Candidates are drawn from 11 crystals of space group Fm-3m, and for each in turn the volume per atom is calculated with SCAN in VASP 6.6.1. The aim is a value of 29.309 Å³, within 1.000 Å³. The known mean atomic masses of the candidates are as follows.

| candidate | mean atomic mass (u) |
|---|---|
| Rb3ScCl6 | 51.41 |
| Rb2TeCl6 | 56.80 |
| Ca6SiSnN2 | 41.53 |
| Cs3ScCl6 | 65.64 |
| Li3Sb | 35.65 |
| LaH3 | 35.48 |
| K3Bi | 81.57 |
| SrCaZr2O6 | 40.61 |
| K3ScCl6 | 37.50 |
| KB3H3 | 10.65 |
| SrEuTi2O6 | 43.13 |

Earlier results for crystals of space group Fm-3m show that those with a higher mean atomic mass mostly have a larger volume per atom. This guides the choice of candidate.

The search begins with SrCaZr2O6, which gives 14.056 Å³. The value lies below the target, so Cs3ScCl6, whose mean atomic mass of 65.64 u is higher, is calculated next, giving 37.016 Å³. Linear estimation from the last two results points to a mean atomic mass near 57.24 u. Rb2TeCl6, whose mean atomic mass is 56.80 u, is the closest left, and it gives 29.655 Å³. With the target of 29.309 Å³ met within the tolerance, the search ends here, after three runs, with this crystal.